### Reaching a set transverse strain in Ti2AlC (P6_3/mmc) by changing the strain along [0001] under uniaxial stress

The question is at which strain along [0001] under uniaxial stress the transverse strain of Ti2AlC (P6_3/mmc) reaches 0.339 %, within 0.030 %. We answer it with PBEsol calculations in the unnamed plane-wave code. The settings we can actually compute are -2, -1, +1 and +2 %, and no others.

Run one, at +1 %: −0.160 %. The value so far is too low. Since a crystal that is stretched in one direction usually shrinks across it, the next setting to try is −1 %, and it gives 0.174 %.

The linear estimate from the last two runs is about −2.0 %. The nearest setting we can use is −2 %: 0.358 %. The result matches 0.339 % within the tolerance, which ends the search after three runs.